The question in this part is which of 8 crystals of space group I-42d has a volume per atom of 23.64 Å³, within 0.30 Å³, where the volume per atom is calculated for one candidate at a time with PBE+U in VASP.

The mean atomic mass of every candidate is already known and is listed in the table below.

```
candidate   mean atomic mass (u)
MgV2F12                    23.61
Pr2EuS4                    80.29
CdGeP2                     61.75
K5Fe3O6                    32.79
Rb5CrFe2O6                 49.07
NiP2F12                    23.24
MgGeP2                     39.72
MnIr2F12                   44.49
```

The choice of candidates was guided by earlier results for crystals of space group I-42d, which show that those with a higher mean atomic mass mostly have a larger volume per atom as well.

Starting with Rb5CrFe2O6, the volume per atom comes out as 21.01 Å³. The value is below the target, so the search moves to a candidate with a higher mean atomic mass. This is CdGeP2, whose mean atomic mass is 61.75 u, and it gives 23.22 Å³. Since the result is too low, I chose a crystal with a higher mean atomic mass next, namely Pr2EuS4 (80.29 u), and it gives 23.62 Å³. As this falls within the allowed deviation from 23.64 Å³, this crystal is the one that was sought, and the search stopped here.